Among 12 crystals of space group P4/mmm, the aim was to find one with a magnetocrystalline anisotropy energy of −0.0751 meV/atom, within 0.0050 meV/atom. Each candidate was calculated separately with PBEsol in GPAW.

Before the search, the orbital moment of the most magnetic element of each candidate was collected from earlier calculations:

| candidate | orbital moment of the most magnetic element (μB) |
|---|---|
| CoNi | 0.095 |
| Mn2Al3Co | 0.043 |
| MnNi6Sn | 0.028 |
| Sc2GaCo | 0.041 |
| Mn2AlCo4Ge | 0.026 |
| Fe2CoNi4Pd | 0.071 |
| TaNbFe6 | 0.053 |
| FeNi2Pd | 0.074 |
| Sc2CoPb | 0.039 |
| Sc2CoSn | 0.040 |
| Mn6AlGa | 0.010 |
| FePt | 0.080 |

Earlier results showed a trend for crystals of space group P4/mmm: those with a higher orbital moment of the most magnetic element mostly had a higher magnetocrystalline anisotropy energy. This guided which candidate was tried.

The first candidate was Mn2AlCo4Ge, with a calculated magnetocrystalline anisotropy energy of 0.0022 meV/atom. The value was too high. The next candidate therefore had a lower orbital moment of the most magnetic element: Mn6AlGa, with 0.010 μB, which gave −0.0740 meV/atom. This met the target: Mn6AlGa gave −0.0740 meV/atom, and two runs had been needed in total.